### Search among crystals that contain hafnium for a target longitudinal speed of sound

A longitudinal speed of sound of 6.043 km/s, within 0.050 km/s, is the target of this search among 11 crystals that contain hafnium. For each candidate, the longitudinal speed of sound is obtained from a separate MACE-MPA-0 calculation in MACE 0.3.16. The following table gives the known mean atomic mass of every candidate.

| candidate | mean atomic mass (u) |
|---|---|
| Hf5TiN6 (C2/m) | 85.36 |
| HfW2N3 (I4/mmm) | 98.03 |
| ZrHfCo4Si3Ge (Amm2) | 66.23 |
| HfMn2SnO6 (R3) | 50.31 |
| ZrHfTiSe6 (P3m1) | 87.93 |
| HfGeO4 (I4_1md) | 52.52 |
| Zr3HfO8 (R-3m) | 48.35 |
| Hf2SiGeO8 (P2/c) | 48.81 |
| Hf2TaC2N (P-3m1) | 95.99 |
| KHf2AlO6 (Fm-3m) | 51.91 |
| Hf3NbO8 (C2/m) | 63.03 |

Earlier results for crystals that contain hafnium show that those with a higher mean atomic mass mostly have a lower longitudinal speed of sound. This is used to guide the choice of candidates. The first candidate is ZrHfCo4Si3Ge, for which a longitudinal speed of sound of 6.155 km/s is obtained. The last result exceeds the target. A candidate with a higher mean atomic mass is therefore calculated: Hf5TiN6 (85.36 u), which yields 6.045 km/s. The search ends here, since this crystal reaches the target of 6.043 km/s within the tolerance after two runs.